The question here is at which pressure the lattice parameter a of Si (Cmcm) reaches 3.843 Å, to within 0.005 Å. We answer it with spline MEAM calculations in LAMMPS 22 Jul 2025. The calculations can only be run at the following settings: 0, 2, 4 and 6 GPa.

To start, we try 0 GPa, which gives 3.873 Å. The result so far is too high. Since pressure usually shortens the lattice parameters, the next setting should lie on the side that corrects this, so we ran 4 GPa, which gave 3.813 Å. From a linear estimate based on the last two runs, about 2.0 GPa should reach the target. The closest setting available is 2 GPa, giving 3.846 Å. That is close enough to the target of 3.843 Å, and no further runs were needed. In total the search took three runs.